Which of 12 crystals of space group R3m that contain selenium has a density of 7.57 g/cm³, within 0.20 g/cm³? The density is calculated for one candidate at a time with MACE-MPA-0 in MACE.

For all candidates, the mean atomic mass is available before the search begins. The values are as follows.

```
candidate    mean atomic mass (u)
ZnAlPSe                     50.58
GaCuSeO                     57.06
SrMgTeSe                    79.62
MgZnSeS                     50.18
SnPb4Te2Se3                143.96
Hg4Te2SeS                  146.07
Ca2TeSe                     71.68
Zn3Be2Se4S                  56.21
Mn4Te2SeS                   73.25
ZnHgTeSe                   118.14
Sc2TeSeO                    62.50
Rb3KSeS4                    55.86
```

Among crystals of space group R3m that contain selenium, a higher mean atomic mass has mostly gone with a higher density in earlier results. This trend guides the choice of candidates.

1. For the first candidate, GaCuSeO, the calculation gives 5.55 g/cm³.
2. Because the value is too low, the search turns to ZnHgTeSe, which has a higher mean atomic mass (118.14 u). The calculation gives 6.49 g/cm³.
3. To bring the value up, the next candidate should have a higher mean atomic mass. The choice is SnPb4Te2Se3, at 143.96 u, which gives 7.55 g/cm³.

That meets the target of 7.57 g/cm³ within the tolerance, and the search stops after three runs.